One candidate at a time, the density of 10 crystals that contain tin is calculated with LDA in VASP until one lies within 0.200 g/cm³ of 6.074 g/cm³.

For every candidate, the known mean atomic mass is given in the following table.

```
candidate     structure  mean atomic mass (u)
SnSb2Te4           R-3m                124.66
GeSn4C3            P3m1                 72.94
Pt3Sn        Cu3Au type                175.99
Si14SnPb          P-42m                 44.94
SnO2             rutile                 50.24
Ag2SnBiAsS6        P312                 73.70
NiSnSb2             R3m                105.23
TiSnSe4            P2/m                 80.41
PtSn2          fluorite                144.17
AlAu2Sn           P-6m2                134.91
```

Guiding the choice is a trend seen in earlier results for crystals that contain tin, where a higher mean atomic mass mostly goes with a higher density.

A first calculation, for PtSn2, yields a density of 10.854 g/cm³.

This is too high, so a crystal with a lower mean atomic mass is next: NiSnSb2, with 105.23 u. It gives 6.484 g/cm³.

Too high. Next comes TiSnSe4, whose mean atomic mass is lower, at 80.41 u, and its result is 5.900 g/cm³.

Thus the crystal being looked for is found after three runs.